A crystal with a set mean nearest-neighbour distance among crystals that contain aluminium

The task is to find a crystal with a mean nearest-neighbour distance of 1.90 Å, within 0.03 Å, among 8 crystals that contain aluminium. Calculations run one by one with PBEsol in VASP 6.6.1.

Already available for all candidates: the mean atomic mass.

| candidate | structure | mean atomic mass (u) |
|---|---|---|
| ScAl3N4 | Cm | 22.7 |
| LiAlF4 | P-43m | 18.3 |
| TiAl2Co2 | I4mm | 43.9 |
| Eu2Al3In | R-3m | 83.3 |
| VAlSe4 | I-4 | 65.6 |
| Al3Ga3InN7 | Cm | 35.9 |
| Y2AlIn2N5 | R-3m | 50.4 |
| AlGaB2N4 | R3m | 21.8 |

For crystals that contain aluminium, earlier results link mean atomic mass and mean nearest-neighbour distance. A higher mean atomic mass mostly means a larger mean nearest-neighbour distance. The next candidate is chosen on that basis.

First: TiAl2Co2. Result: 2.46 Å.

Too high. So the next pick has a lower mean atomic mass. LiAlF4, with 18.3 u, gives 1.73 Å.

The two latest results on a straight line point to a mean atomic mass near 24.3 u. Of the remaining crystals, ScAl3N4 is closest, with 22.7 u. It gives 1.91 Å.

This is the crystal that was looked for. The search ends here.